Calculations with LDA in CP2K serve to establish the share of Si replaced by In at which Si (I4_1/amd) attains a lattice parameter c of 2.6746 Å, within 0.0070 Å. The available runs are restricted to the settings 0, 2.08, 3.12 and 6.25 %.

The initial run is made at 0 % and gives 2.6338 Å. Because the initial run was made at the extreme setting and its value was too low, the search could continue in one direction only. At 3.12 % the value is 2.6892 Å. Drawing a straight line through the two most recent results gives about 2.3 % for the target. The run at 2.08 %, the nearest available setting, gives 2.6542 Å. No setting meets the tolerance. The target of 2.6746 Å lies between the results for the neighbouring settings 2.08 % and 3.12 %, but neither is close enough. The nearer of the two is 3.12 %, with 2.6892 Å. Linear interpolation between the two results reaches the target at about 2.7 %.